# Strain along [010] under uniaxial stress and the mean nearest-neighbour distance of FeTe2 (Pnnm)

The runs below seek the strain along [010] under uniaxial stress at which FeTe2 (Pnnm) has a mean nearest-neighbour distance of 2.5257 Å, within 0.0020 Å. All of them were carried out with PBE in the unnamed code. The settings available for runs are -3, -2, -1 and 0 %, and each run uses exactly one of them.

A first calculation at −3 % returns 2.5117 Å.
The result up to here was too low. Given that stretching a crystal usually moves its atoms apart, the appropriate next setting was −1 %, and it gave 2.5419 Å.
A linear estimate from the last two runs places the target near −2.1 %, so the next run is made at the nearest available setting, −2 %. It yields 2.5265 Å.
This is within the tolerance of the target, so the search ended here after three runs.